Which of 15 crystals that contain indium has a mean nearest-neighbour distance of 2.9925 Å, within 0.0300 Å? The mean nearest-neighbour distance is calculated with MACE-MPA-0 in MACE 0.3.16, one candidate at a time.

For every candidate the mean atomic mass is known in advance. It is given in the table below.

| candidate | structure | mean atomic mass (u) |
|---|---|---|
| GaInCu2O4 | P-3m1 | 47.0 |
| AlInSb2N4 | P-4m2 | 55.2 |
| ScAl2InN4 | Pm | 33.7 |
| Ga3InP4 | Cm | 56.0 |
| Al2GaIn5N8 | Pm | 50.6 |
| Ga4InSb2As3 | Cm | 86.2 |
| Ga2InAsN2 | P3m1 | 59.5 |
| In3Ag3SnSb | Pmm2 | 113.6 |
| MgZnIn4O8 | F-43m | 48.4 |
| MgIn2SnN4 | Pm | 53.6 |
| InAlN2 | Pmmn | 42.5 |
| Y2Sc4Al3GaIn2N12 | C2 | 37.8 |
| InCoAgPd3 | P3m1 | 100.1 |
| Al3GaIn4O12 | R3 | 40.1 |
| In2Ni | I4/mcm | 96.1 |

In previous results for crystals that contain indium, the mean nearest-neighbour distance is mostly larger when the mean atomic mass is higher. That trend guides which candidate to try. We start with Al2GaIn5N8. Its mean nearest-neighbour distance comes out as 2.0004 Å. That is below the target, so the next candidate has a higher mean atomic mass: In3Ag3SnSb, at 113.6 u. It gives 2.9780 Å. So this crystal meets the target 2.9925 Å, and no further candidates need to be checked.